Minimum direct gap of ZnTe (wurtzite) as a function of biaxial strain in the (0001) plane

The target is a minimum direct gap of 1.010 eV for ZnTe (wurtzite), within 0.010 eV. I varied the biaxial strain in the (0001) plane and calculated each setting with PBE in SIESTA. The runs are limited to 0, +0.8, +1.6 and +2.4 %.

At 0 %, the first result is 1.142 eV.

My first run sat at the very end of the available settings. Its value came out too high. So the search can only move in one direction. I ran +1.6 % next. The result is 1.011 eV. That is within the tolerance, so the search stops here.